**Screening of crystals of space group P4/mmm that contain fluorine by transverse speed of sound**

This entry records a search among 12 crystals of space group P4/mmm that contain fluorine for one with a transverse speed of sound of 2.9 km/s, to within 0.1 km/s. Candidates are calculated one after another using SevenNet-l3i5 in SevenNet.

From previous calculations, the following values of the mean nearest-neighbour distance are known for the candidates.

\begin{tabular}{lr}
\hline
candidate & mean nearest-neighbour distance (Å) \\
\hline
Ag2ClF & 2.5774 \\
Cs2HgPbF6 & 2.5417 \\
Sr2AsF & 2.7206 \\
Nb4TlO5F & 2.2083 \\
NbTeF2 & 2.2383 \\
TaTeF2 & 2.2217 \\
NbSF2 & 2.1507 \\
NbSeF2 & 2.1831 \\
RbKMg2F6 & 2.2066 \\
NaCuF2 & 2.2820 \\
RbKZn2F6 & 2.2433 \\
NaNb4O5F & 2.1840 \\
\hline
\end{tabular}

For crystals of space group P4/mmm that contain fluorine, previous results indicate that the transverse speed of sound is mostly lower when the mean nearest-neighbour distance is larger. This is used to order the candidates. The search began with NbSeF2. Its transverse speed of sound came out as 3.1 km/s. The result exceeds the target. The next candidate is therefore NbTeF2, whose mean nearest-neighbour distance is larger at 2.2383 Å. Its result was 2.7 km/s. Drawing a straight line through the previous two results pointed to a mean nearest-neighbour distance of about 2.2107 Å. Among those left, Nb4TlO5F (2.2083 Å) was closest. Its result was 2.9 km/s. The result matches the target of 2.9 km/s, so this is the crystal that was looked for. The search took three runs.